## Screening crystals of space group Pm by Young's modulus

Here I try to find, out of 13 crystals of space group Pm, one whose Young's modulus is 82.5 GPa within 1.0 GPa. Each candidate is calculated separately with GFN1-xTB in tblite.

Earlier calculations provide the volume per atom for each candidate, as follows.

```
candidate      volume per atom (Å³)
In4AsP3                       26.94
AlGa7Sb2As6                   24.90
Al3GaP4                       21.68
In3AsP2                       27.02
ZrSi5N8                       12.01
Al2Ga3InP6                    22.54
Al4AsP2N                      19.19
Si3Ge3Sn2                     25.08
Ga5InSbAs2P3                  24.16
TaWMo2Se3S5                   17.77
AlGa2BiP4                     22.92
Al4Ga3InAs2P6                 22.43
Al6As5P                       21.59
```

My choice was guided by earlier results for crystals of space group Pm. In these, a larger volume per atom mostly comes with a lower Young's modulus.

My first calculation is for AlGa2BiP4 and gives 76.0 GPa. That is too low, so I take a crystal with a smaller volume per atom next: Al3GaP4, with 21.68 Å³. It gives 91.8 GPa. A linear estimate gives a volume per atom of about 22.41 Å³. The nearest remaining candidate is Al4Ga3InAs2P6 with 22.43 Å³, and its result is 81.6 GPa. This crystal meets the target of 82.5 GPa, which ends the search.